The task is to find, among 12 crystals that contain arsenic, a crystal with a Young's modulus of 122.6 GPa, within 4.0 GPa. Candidates are calculated one at a time with SevenNet-l3i5 in SevenNet. The volume per atom of each candidate is known from earlier calculations and is listed below.

```
candidate           volume per atom (Å³)
AlGa2As2P (Cm)                     22.62
Zr3As4 (I-43d)                     19.47
Sc2AsPO8 (I-4m2)                   11.44
Hf3As2 (C2/m)                      19.56
Nb4As3P (C2)                       17.46
Al2Ga2InAs5 (Imm2)                 24.91
BAs (zinc blende)                  14.00
LaAs3O9 (C222_1)                   16.25
Sr4NbAsO8 (C2/m)                   15.25
Ga3SbAsP (P3m1)                    24.46
AlBAs2 (R3m)                       18.90
YAs (rock salt)                    24.88
```

As a guide, earlier data on crystals that contain arsenic show that the Young's modulus is mostly lower for those whose volume per atom is larger.

For Zr3As4, the first candidate, the Young's modulus comes out as 112.2 GPa. The value lies below the target, so AlBAs2, whose volume per atom is smaller at 18.90 Å³, is calculated next. It gives 86.3 GPa. With AlBAs2, the result moved away from the target instead of toward it. The volume per atom evidently does not account for everything, and the search continues. Since the value falls short of the target, a crystal with a smaller volume per atom is chosen next. This is Sr4NbAsO8, at 15.25 Å³, which gives 123.8 GPa. This lies inside the tolerance, which identifies this crystal as the one sought.